Finding the biaxial strain in the (010) plane at which MgZnO2 (Cm) reaches a target band gap

At which biaxial strain in the (010) plane does the band gap of MgZnO2 (Cm) reach 3.677 eV, within 0.010 eV? This question is answered by calculations with HSE06@PBE in GPAW. Structural relaxation was carried out beforehand, with PBEsol. Only the settings -1, 0, +1 and +2 % can be used in the calculations.

We begin at 0 % and obtain 3.592 eV.

This lies below the target. A second run at +2 % is needed to establish the direction, and it gives 3.422 eV.

A linear estimate from the last two runs places the target near -1.0 %. We therefore run at -1 %, the closest setting available, and obtain 3.670 eV.

Since this is within the tolerance, the search is complete.

The following table records each of the preceding runs, arranged in the order in which they were made.

```
strain (%)  band gap (eV)
0                   3.592
2                   3.422
-1                  3.670
```